This section determines the biaxial strain in the (001) plane at which the density of Ti3CN2 (P2_1/m) reaches 5.35 g/cm³, within 0.01 g/cm³, using PBE calculations in Quantum ESPRESSO 7.5. Runs can be carried out at -3, -2, -1 and 0 %, and at no other setting.

A first calculation at 0 % yields 5.20 g/cm³.

The value obtained so far is too low. Since stretching a crystal usually lowers its density, the next run uses -1 %, which gives 5.28 g/cm³.

The last two runs, joined by a straight line, point to roughly -1.9 %. At -2 %, the closest setting that can be used, the result is 5.35 g/cm³.

The target of 5.35 g/cm³ is thereby met within the tolerance, and the search ends after three runs.